At which biaxial strain in the (100) plane does the mean nearest-neighbour distance of WMo (Cmmm) reach 2.7395 Å, within 0.0020 Å? We answer this with PBE calculations in SIESTA. The accessible settings are restricted to -2, -1, 0, +1 and +2 %.

Starting from 0 %, the calculation gives 2.7505 Å. -2 % is chosen next because the value is too high and stretching a crystal usually moves its atoms apart. This run gives 2.7288 Å. From a straight line through the last two runs, the target lies near -1.0 %. Running at the nearest setting, -1 %, yields 2.7392 Å. This value falls inside the tolerance, which concludes the search.

For reference, each run is listed below in order of execution.

\begin{tabular}{lr}
\hline
strain (\%) & mean nearest-neighbour distance (Å) \\
\hline
0 & 2.7505 \\
-2 & 2.7288 \\
-1 & 2.7392 \\
\hline
\end{tabular}